The aim here is to find the pressure at which Sr2TiNbO6 (P4/mmm) has a volume per atom of 11.561 Å³ to within 0.040 Å³. We address this with PBEsol in the unnamed plane-wave code. Runs are available at 0, 4, 8 and 16 GPa and at no other settings.

Our first calculation was done at 0 GPa. It yields 12.413 Å³. The value so far is too high. Since pressure lowers the volume per atom, the next run moved to 4 GPa, which gave 12.160 Å³. Following a straight line through the two most recent runs, we expect the target around 13.5 GPa. At 16 GPa, the nearest available setting, we obtain 11.534 Å³. At 16 GPa we obtain 11.534 Å³, close enough to 11.561 Å³, and the search ends after three runs.